For Ta3CN2 (Amm2), the share of Ta replaced by Bi is sought that brings the lattice parameter a to 2.9359 Å, within 0.0020 Å, using PBE calculations in VASP 6.6.1. Calculations are available only at 0, 5.56, 8.33 and 16.67 %.

Starting at 16.67 %, the value is 2.9014 Å. Starting from an end of the range gave a value that was too low. All remaining settings lie on one side, and 8.33 % is next. The result is 2.9189 Å. Drawing a straight line through the last two points puts the target near 0.2 %. At 0 %, the nearest available setting, the value is 2.9353 Å. The result lies close enough to 2.9359 Å, within the tolerance, and the search is complete.